Searching crystals of three elements for a target band gap

The goal is to find, among 9 crystals of three elements, one with a band gap of 1.3 eV ± 0.2 eV. Each candidate is calculated with mBJ in VASP. The geometries used here were relaxed with r2SCAN in a separate step. For all candidates, the mean atomic mass is known in advance:

| candidate | structure | mean atomic mass (u) |
|---|---|---|
| ScAlO3 | R3m | 23.99 |
| Hg3TeSe2 | P3m1 | 147.89 |
| ScNbO4 | I-4m2 | 33.64 |
| InTlSe2 | I4/mcm | 119.29 |
| SrHfO3 | cubic perovskite | 62.82 |
| LaAlO3 | R-3c | 42.78 |
| HgPbS2 | P3m1 | 117.98 |
| CaMnO3 | cubic perovskite | 28.60 |
| LaYO3 | C2/m | 55.16 |

Previous results for crystals of three elements show mean atomic mass and band gap moving in opposite directions in most cases, with a higher mean atomic mass usually paired with a smaller band gap. This guides the selection. Starting with CaMnO3, we obtain a band gap of 1.6 eV. Above the target, so the search turns to a higher mean atomic mass. ScNbO4, at 33.64 u, yields 2.9 eV. For ScNbO4, the result moved the wrong way. The mean atomic mass is evidently not the only factor. Since the value is too high, we choose SrHfO3, whose mean atomic mass is higher at 62.82 u. The result is 5.3 eV. Contrary to the rule of thumb, SrHfO3 moved the result away from the target. The mean atomic mass alone does not decide. Since the value is too high, we choose InTlSe2, whose mean atomic mass is higher at 119.29 u. The result is 1.4 eV. It is the crystal that was looked for, found after four runs.